Which of 13 films with (100) faces that contain oxygen has an ionisation energy of 7.749 eV, within 0.200 eV? To answer this, candidates are calculated one after another using PBEsol in VASP 6.6.1.

The mean nearest-neighbour distance of each candidate is known from earlier calculations and is listed below.

| candidate | crystal structure | film | mean nearest-neighbour distance (Å) |
|---|---|---|---|
| Ca4SbPO(100) | I4mm | 9.1 Å | 2.527 |
| Sr2TiSnO6(100) | I4/m | 5.6 Å | 2.006 |
| ZrO2(100) | – | 8 Å, O at the surface | 2.021 |
| GeSnO4(100) | P-42_1m | 4.6 Å | 1.810 |
| Mg5ZnO6(100) | C2/m | 19.0 Å | 2.100 |
| HfTiO4(100) | C2 | 7.3 Å | 1.874 |
| RbO(100) | Immm | 8.3 Å | 2.105 |
| Zr3Hf2O10(100) | – | 9 Å, Hf at the surface | 2.046 |
| NbPO5(100) | P4/nmm | 6.5 Å | 1.615 |
| HfO2(100) | P4_2/nmc | 3.6 Å | 1.974 |
| TaAlO4(100) | C2/m | 11.6 Å | 1.865 |
| SiO2(100) | rutile | 12.6 Å | 1.747 |
| VSnO4(100) | Cmmm | 13.0 Å | 1.902 |

In earlier work on films with (100) faces that contain oxygen, those with a larger mean nearest-neighbour distance were mostly found to have a lower ionisation energy. Candidates are picked with this in mind.

Ca4SbPO(100) is taken first, and its ionisation energy is 2.640 eV. This is too low, so a crystal with a smaller mean nearest-neighbour distance comes next: Sr2TiSnO6(100), whose mean nearest-neighbour distance is 2.006 Å. It gives 5.500 eV. The value falls short of the target, so the next candidate should have a smaller mean nearest-neighbour distance. SiO2(100), at 1.747 Å, gives 8.582 eV. Linear estimate from the last two results: mean nearest-neighbour distance about 1.817 Å. Closest remaining candidate: GeSnO4(100), at 1.810 Å. Result: 8.426 eV. This is too high, so a crystal with a larger mean nearest-neighbour distance comes next: HfTiO4(100), whose mean nearest-neighbour distance is 1.874 Å. It gives 7.715 eV. This meets the target of 7.749 eV to within tolerance, and the search among the crystals ends.